The task is to find, among 12 films that contain oxygen, a crystal with an ionisation energy of 7.8 eV within 0.2 eV. We calculate one candidate after another with r2SCAN, using the unnamed plane-wave code.

Each candidate's mean nearest-neighbour distance is known from earlier calculations. The values are as follows.

| candidate | crystal structure | film | mean nearest-neighbour distance (Å) |
|---|---|---|---|
| ThTi2O6(010) | C2/m | 7.6 Å | 1.8856 |
| Ba2PdO3(100) | Immm | 7.7 Å | 2.1745 |
| TiO2(110) | rutile | 6.5 Å | 1.8473 |
| GdGaO3(11-20) | – | 7 Å, Ga at the surface | 1.9168 |
| Ba3IrO6(010) | – | 12 Å, O at the surface | 2.1364 |
| Mg3Zn2CdO6(10-10) | P31m | 14.9 Å | 1.9593 |
| ZrGe2O6(10-11) | – | 12 Å, O at the surface | 1.8687 |
| ZrO2(100) | P4_2/nmc | 5.4 Å | 2.0628 |
| RuWO4(001) | P-42_1m | 11.3 Å | 1.8741 |
| Ti3Pb2O8(110) | C2/m | 5.3 Å | 1.9192 |
| GeO2(0001) | P3_221 | 15.2 Å | 1.7363 |
| GdNbO4(101) | I4_1/a | 14.2 Å | 1.9417 |

The choice follows a trend from earlier results. In films that contain oxygen, the ionisation energy is mostly lower when the mean nearest-neighbour distance is larger.

We begin the search with GdNbO4(101). Its ionisation energy comes out as 5.7 eV. Since the last value is too low, the next candidate is TiO2(110), with a smaller mean nearest-neighbour distance of 1.8473 Å. We obtain 7.8 eV. The result falls within the tolerance, so this is the crystal the search is after.